Search over biaxial strain in the (0001) plane for a given mean nearest-neighbour distance of Hf2AlW2C3 (P-3m1)

The runs below seek the biaxial strain in the (0001) plane at which Hf2AlW2C3 (P-3m1) has a mean nearest-neighbour distance of 2.285 Å, within 0.003 Å. All of them were carried out with r2SCAN in VASP. Runs can be carried out at -3, -1.5, 0, +1.5 and +3 % and at no other settings.

The search begins at 0 %, where the result is 2.272 Å. The value so far was too low, and since stretching a crystal usually moves its atoms apart, the search moved to +1.5 %, which gave 2.286 Å. With 2.286 Å at +1.5 %, the target is met, after two runs in total. Between the runs, exactly 2.285 Å would correspond to about +1.39 %, as estimated by interpolation.